Using PBEsol+U in VASP, we calculate the ionisation energy of 11 films that contain oxygen one by one until a value of 6.6 eV, within 0.1 eV, is found. The crystal structures had been relaxed with PBEsol before these calculations.

For each candidate, the band gap from earlier calculations is given below.

| candidate | crystal structure | film | band gap (eV) |
|---|---|---|---|
| NbCoO4(100) | C2/m | 5.8 Å | 1.758 |
| MgZnO2(11-20) | R-3m | 9.0 Å | 1.362 |
| TiO2(001) | Pnma | 18.0 Å | 3.044 |
| MgCdSnO4(010) | – | 10 Å, Mg at the surface | 1.365 |
| HfTiO4(010) | P2_1/m | 7.7 Å | 4.159 |
| SrFeCuO3(010) | Amm2 | 7.9 Å | 0.615 |
| Li2TiO3(010) | Immm | 5.9 Å | 1.438 |
| ZnCdSnO4(010) | – | 10 Å, Zn at the surface | 1.105 |
| CdGeSnO4(010) | – | 10 Å, Ge at the surface | 1.514 |
| NiO(101) | P4_2/mmc | 9.7 Å | 1.263 |
| Cd2SnO4(010) | – | 10 Å, Cd at the surface | 0.704 |

For films that contain oxygen, earlier results indicate that the ionisation energy is mostly higher where the band gap is larger. This trend guides the search.

As the first candidate, Cd2SnO4(010) has an ionisation energy of 6.0 eV. To raise the result, we select MgZnO2(11-20), with a larger band gap of 1.362 eV. Its value is 5.0 eV. The result for MgZnO2(11-20) does not follow the expected trend and moves away from the target. The band gap is therefore not the sole influence, and further candidates are calculated. Being below the target, the result calls for a larger band gap. The next candidate, TiO2(001) at 3.044 eV, gives 6.6 eV. With a result matching 6.6 eV, this crystal is the one sought, identified after three runs.